### Biaxial strain in the (001) plane needed for a chosen band gap in WSnO5 (Pm)

At which biaxial strain in the (001) plane does the band gap of WSnO5 (Pm) reach 0.311 eV, within 0.008 eV? We answer this with PBE calculations in CP2K 2026.2. Geometries were taken from an earlier relaxation with PBEsol. We can only run the calculations at -1, -0.5, 0, +0.5 and +1 %.

A first calculation at 0 % returns 0.328 eV. The result is above the target. A single run cannot tell the direction, so the next one is at +0.5 %. It gives 0.287 eV. The search ends without a match. The target of 0.311 eV falls between the results for 0 % and +0.5 %, but both miss the tolerance. 0 % comes closest, at 0.328 eV. Linear interpolation gives about +0.21 % for the target.